### The minimum direct gap of crystals that contain chlorine and a search for a target value

This part looks for a crystal among 12 crystals that contain chlorine whose minimum direct gap is 1.304 eV, with a tolerance of 0.200 eV. Candidates are calculated one after the other with HSE06, using the unnamed code. A separate method, PBEsol, was used to relax the crystal structures before these calculations were made. The table below lists the known mean atomic mass for each of the candidates.

```json
[
  {"candidate": "Cs4TiGeCl12 (R-3m)", "mean atomic mass (u)": 60},
  {"candidate": "In4I2BrCl (Cm)", "mean atomic mass (u)": 104},
  {"candidate": "In2AuCl3 (P-3m1)", "mean atomic mass (u)": 89},
  {"candidate": "PbClF (P4/nmm)", "mean atomic mass (u)": 87},
  {"candidate": "Cs4HfGeCl12 (R-3m)", "mean atomic mass (u)": 67},
  {"candidate": "Cs4ZrGeCl12 (R-3m)", "mean atomic mass (u)": 62},
  {"candidate": "NaLi2Sc3N3Cl3 (Cm)", "mean atomic mass (u)": 27},
  {"candidate": "Cs3Rb3IBr2Cl3 (Cmm2)", "mean atomic mass (u)": 87},
  {"candidate": "LuBi2ClO4 (P4/mmm)", "mean atomic mass (u)": 87},
  {"candidate": "SrBiClO2 (Cmcm)", "mean atomic mass (u)": 73},
  {"candidate": "Y2Cl3F3 (P-6m2)", "mean atomic mass (u)": 43},
  {"candidate": "Y2I2NCl (P-4m2)", "mean atomic mass (u)": 80}
]
```

Among crystals that contain chlorine, the minimum direct gap has mostly been found to decrease as the mean atomic mass becomes higher in earlier results, so this helped decide which candidate to try next.

The first calculation is for Cs3Rb3IBr2Cl3 and gives 5.504 eV. This is too high, so the next candidate has a higher mean atomic mass: In4I2BrCl, with 104 u. It gives 1.432 eV. This is within the tolerance of the target, so this crystal is the one that was looked for.